This page records a search among 10 crystals of space group Cmcm that contain boron for a formation energy of -0.8831 eV/atom (tolerance 0.1000 eV/atom). Each candidate was calculated individually with PBEsol as implemented in the unnamed code.

The table below gives, for each candidate, the volume per atom obtained in earlier calculations.

```
candidate  volume per atom (Å³)
RbBF4                      18.1
VB                          8.9
NiMo3B3                    10.1
NbB                        11.2
NaBF4                      12.2
CrB                         8.1
NiB                         7.8
CoMo3B3                    10.1
LiBF4                      11.0
AgBF4                      13.5
```

The selection is guided by earlier results for crystals of space group Cmcm that contain boron: in these, a larger volume per atom mostly goes with a lower formation energy.

1. Starting with NiB, the result is -0.3015 eV/atom.
2. To lower the result, a candidate with a larger volume per atom is needed. VB, at 8.9 Å³, gives -0.9099 eV/atom.

This is the crystal that was looked for, and the search concludes after two runs.